# Selecting from films that contain tellurium by electron affinity

Target: an electron affinity of 4.21 eV ± 0.03 eV, sought among 13 films that contain tellurium. Each candidate is a separate PBEsol calculation in VASP.

For each candidate, the band gap is already known from earlier calculations and is given here.

```
candidate           crystal structure    film  band gap (eV)
ZnCdTe2(11-20)                   P3m1   8.8 Å           1.84
ZnCd4Te5(11-20)                   R3m   6.8 Å           1.55
Ge2BiSbTe5(010)                    Cm   6.0 Å           0.63
Bi2TeO2(101)                   I4/mmm   3.8 Å           0.95
TlBiTeSe(11-20)                   R3m   6.5 Å           0.25
Cd3HgTe4(010)                      Cm  11.5 Å           1.18
AlCuTe2(11-20)                   P3m1   6.4 Å           0.23
GeBi2Te2Se2(10-11)               R-3m   3.6 Å           0.30
Zn3Hg2Te5(100)                  I-4m2   4.4 Å           1.48
Cd5Te4Se(010)                     R3m   4.5 Å           1.96
MgZnHgTe3(11-20)                 P3m1   9.0 Å           1.44
HgPbTeS(11-20)                    R3m   9.6 Å           1.12
SiTe2(110)                      I-42d   6.7 Å           1.01
```

Earlier work on films that contain tellurium suggests that their band gaps and electron affinities mostly move in opposite directions, a larger band gap going with a smaller electron affinity. That guided the selection here. The search begins with Zn3Hg2Te5(100), whose electron affinity comes out at 3.51 eV. With the result too low, the next choice is GeBi2Te2Se2(10-11), which has a smaller band gap (0.30 eV). The calculation gives 4.19 eV. The result for GeBi2Te2Se2(10-11), 4.19 eV, satisfies the target, and the search ends after two runs.